**Change in volume per atom among point defects in crystals that contain tellurium**

Which of 9 point defects in crystals that contain tellurium has a change in volume per atom of 0.587 %, within 0.100 %? The change in volume per atom is calculated with PBE+D3(BJ) in GPAW 26.7.0, one candidate at a time. We start from earlier calculations of the distance to the site's neighbours. The table gives it for every candidate.

| candidate | crystal structure | defect | mean distance to neighbours (Å) |
|---|---|---|---|
| ZrMoTeS3 | P3m1 | Ta-doped, cell of 24 atoms | 2.444 |
| Pt2Te2SeS | Pm | 25% As | 2.559 |
| GaInTe2 | P-6m2 | 25% Pb | 3.052 |
| W3MoTe5Se3 | Pm | As-doped, cell of 24 atoms | 2.599 |
| HfTe2 | CdI2 type | Ti-doped, cell of 27 atoms | 2.798 |
| WMo3TeS7 | P3m1 | Sb-doped, cell of 36 atoms | 2.815 |
| NbWTeSe3 | P3m1 | Bi-doped, cell of 24 atoms | 2.958 |
| WMoTe2S2 | Pm | 12.5% As | 2.614 |
| Sn2TeS3 | P3m1 | Bi-doped, cell of 24 atoms | 3.031 |

Earlier work on point defects in crystals that contain tellurium links distance to the site's neighbours to change in volume per atom. A larger distance to the site's neighbours mostly comes with a larger change in volume per atom. The choice of candidates follows this.

For the first candidate, WMoTe2S2 with 12.5% As, the change in volume per atom is −0.062 %. The result is below the target, so we pick a crystal with a larger distance to the site's neighbours. This is Ti-doped HfTe2, with 2.798 Å. It yields −1.349 %. The result for Ti-doped HfTe2 moved away from the target, against the rule of thumb. So the distance to the site's neighbours is not all that counts. The search continues. Since the result is too low, the next choice is GaInTe2 with 25% Pb, with a larger distance to the site's neighbours of 3.052 Å. The calculation gives 0.639 %. This crystal is the one we were looking for. The search ends after three runs.